Finding the pressure that gives YNbO4 (P-4m2) a target density

We look for the pressure at which YNbO4 (P-4m2) has a density of 5.959 g/cm³, within 0.030 g/cm³, and run PBE calculations in Quantum ESPRESSO 7.5 to find it. Runs exist only at the following settings: 0, 4, 8, 12 and 16 GPa.

A first run at 12 GPa returns 6.191 g/cm³. The current value is too high, and pressure raises the density. The search therefore continues with 8 GPa, where it finds 6.072 g/cm³. A straight line through the last two runs reaches the target at about 4.2 GPa. The nearest available setting is 4 GPa, which gives 5.942 g/cm³. This lies within the tolerance, so the search stops.